Which of 13 crystals of space group P3m1 that contain carbon has a formation energy of -0.825 eV/atom, within 0.080 eV/atom? We calculate the formation energy with PBEsol in GPAW, one candidate after another.

The table below collects the volume per atom of every candidate from earlier calculations.

\begin{tabular}{lr}
\hline
candidate & volume per atom (Å³) \\
\hline
SiSn4C3 & 17.188 \\
Si3Ge3C2 & 15.161 \\
HfTaNbC3 & 11.384 \\
ZrSi4Ge2C3 & 14.069 \\
ZrSi4C5 & 11.449 \\
Hf4PtSnC4 & 17.247 \\
TiTaNbC3 & 10.649 \\
Ta3Al2Mo3C4 & 12.598 \\
Ge5PbC6 & 12.928 \\
Ti2W3CN4 & 9.884 \\
Ge2SnPb4C3 & 21.925 \\
Ti4MoAs4C & 14.929 \\
Nb4WCN4 & 10.585 \\
\hline
\end{tabular}

Earlier results for crystals of space group P3m1 that contain carbon show that those with a larger volume per atom mostly have a higher formation energy. This guides the choice of candidates. We begin with Si3Ge3C2, which gives 0.444 eV/atom. The result is too high. A smaller volume per atom points to Ti2W3CN4, with 9.884 Å³, and the calculation gives -0.930 eV/atom. From a linear estimate through the last two results, the target lies at a volume per atom of about 10.287 Å³. The closest remaining crystal, Nb4WCN4 (10.585 Å³), gives -0.991 eV/atom. The rule of thumb fails for Nb4WCN4, whose result moves away from the target. Other factors besides the volume per atom play a part. To bring the result up, we take a crystal with a larger volume per atom, namely HfTaNbC3 at 11.384 Å³. Its result is -0.796 eV/atom. The value lies within the tolerance, so this is the crystal in question and no further candidates need checking.